## Finding the strain along [0001] under uniaxial stress at which Co3Si (P6_3/mmc) reaches a chosen volume per atom

For Co3Si (P6_3/mmc), the question is what strain along [0001] under uniaxial stress gives a volume per atom of 10.241 Å³, within 0.009 Å³. Runs at different settings were calculated in the unnamed plane-wave code with r2SCAN. No settings other than 0, +1, +2 and +3 % can be used in the calculations.

Starting at 0 %, the calculated value is 10.127 Å³. At this stage the value is too low. Since stretching a crystal usually gives it more volume, the search moved to +1 %, and the calculation there gave 10.183 Å³.

From the last two runs, a straight line would reach the target near +2.0 %. Since the nearest available setting is +2 %, the next run uses it and gives 10.241 Å³. The result is within the tolerance, so the search is complete after three runs.